# Screening of crystals that contain lanthanum for a target longitudinal speed of sound

The question was which of 10 crystals that contain lanthanum would reach a longitudinal speed of sound of 3.545 km/s, to within 0.090 km/s. To answer it, the longitudinal speed of sound was calculated for one candidate after another with PBE, using CP2K. The known mean atomic mass of the candidates is listed in the next table.

| candidate | structure | mean atomic mass (u) |
|---|---|---|
| K2LaAlTe4 | C2/m | 94.31 |
| LaAs | rock salt | 106.92 |
| LaSn3 | Cu3Au type | 123.76 |
| LaNi2PbS6 | Fm-3m | 65.59 |
| LaLuO3 | P6_3/mmc | 72.38 |
| LaYAl6 | P-6m2 | 48.71 |
| LaH2 | fluorite | 46.98 |
| LaYB4C4 | P4/m | 31.91 |
| LaPtBi | half-Heusler | 180.99 |
| LaSc2S4Cl | P4/mmm | 49.06 |

For crystals that contain lanthanum, earlier results had shown that a higher mean atomic mass mostly went with a lower longitudinal speed of sound. The next candidate was chosen with this in mind. The first candidate was LaLuO3, with a calculated longitudinal speed of sound of 5.365 km/s. To bring the value down, a candidate with a higher mean atomic mass was needed. The choice was LaSn3, at 123.76 u, and its result was 3.452 km/s. A straight line through the last two results put the target at a mean atomic mass of about 121.26 u. Of the remaining candidates, LaAs came closest, with 106.92 u, and it gave 4.539 km/s. In total, three runs were made. Judging from the results and the rule used for the search, the mean atomic mass of the wanted crystal was expected to lie between 106.92 u and 123.76 u. None of the remaining candidates had a mean atomic mass in this range, so the search ended there. The closest value had been 3.452 km/s, obtained for LaSn3.